Target: a lattice parameter c of 8.90 Å for Ga2Se5 (C2/m), to within 0.01 Å, by varying the share of Se replaced by S. Calculations were done with rVV10 in the unnamed plane-wave code. Calculations can only be run at the following settings: 0, 40, 60, 80 and 100 %.

At 40 % the result is 9.03 Å. Too high, but a single run gives no direction, so we added a run at 80 %. It gives 8.91 Å. Close enough to 8.90 Å, so the search is complete.